We look among 16 films that contain zinc for one whose density of states near the Fermi level is 0.967 states/eV per atom, to within 0.040 states/eV per atom. Each candidate is calculated separately with PBEsol in Quantum ESPRESSO.

For every candidate, the mean nearest-neighbour distance is available from earlier calculations. They are listed below.

```
candidate        crystal structure                    film  mean nearest-neighbour distance (Å)
Zr2ZnAl2Ni(010)               C2/m                   3.8 Å                                 2.57
Zr2ZnPd(110)                P4/mmm                   4.8 Å                                 2.81
ZnPt3(111)              Cu3Au type                   6.7 Å                                 2.71
NbZn2Fe(110)                P4/mmm                   3.9 Å                                 2.49
MnZn(110)                CsCl type                   8.3 Å                                 2.56
ZnRu2Ge(110)                P4/mmm                   6.3 Å                                 2.53
VZn2Au(110)                 P4/mmm                   3.9 Å                                 2.57
ZnPt(001)                    P2_13                   9.7 Å                                 2.53
ZnNi(110)                   P4/mmm                   5.7 Å                                 2.43
ZnSnTeC(11-20)                 R3m                   5.6 Å                                 2.12
Zr4ZnPt(100)                  C2/m                  10.9 Å                                 2.77
Zn2CdAgPt4(110)                  –  8 Å, Ag at the surface                                 2.62
LaZnNi(10-10)                P-62m                  12.3 Å                                 2.66
ZnAl4Ag2Pd(010)               Amm2                   5.9 Å                                 2.53
ZnBeHg2(001)                  P2_1                  12.6 Å                                 2.39
TiZn3(111)              Cu3Au type                  11.1 Å                                 2.68
```

For films that contain zinc, earlier results point one way: a larger mean nearest-neighbour distance mostly comes with a higher density of states near the Fermi level. The choice of candidate follows this.

The first run, for ZnSnTeC(11-20), gives 0.239 states/eV per atom.

Too low, so we go to a larger mean nearest-neighbour distance: ZnNi(110) (2.43 Å), which gives 0.428 states/eV per atom.

Below target. Next is LaZnNi(10-10), with a larger mean nearest-neighbour distance of 2.66 Å. Result: 0.795 states/eV per atom.

A linear estimate puts the required mean nearest-neighbour distance at about 2.77 Å. Among the remaining crystals Zr4ZnPt(100), at 2.77 Å, is nearest. Its result is 1.204 states/eV per atom.

A straight line through the last two results puts the target at a mean nearest-neighbour distance of about 2.71 Å. Of the candidates left, ZnPt3(111) comes nearest, at 2.71 Å, and gives 0.988 states/eV per atom.

That matches the target of 0.967 states/eV per atom, so this crystal is the one, found after five runs.